Calculations with PBE0, run in the unnamed plane-wave code, were used to find the share of Ti replaced by Sn that brings the density of TiO2 (I4_1/amd) to 4.5 g/cm³, allowing a deviation of 0.1 g/cm³. Calculations for this entry are available only at 0, 25, 50, 75 and 100 %.

A first calculation at 100 % returns 6.2 g/cm³.

Too high at the extreme setting, so the next run moves inward. At 50 % the result is 5.1 g/cm³.

A straight line through the last two runs reaches the target at about 23 %. The nearest available setting is 25 %, which gives 4.5 g/cm³.

This result lies within the tolerance, and the search ends.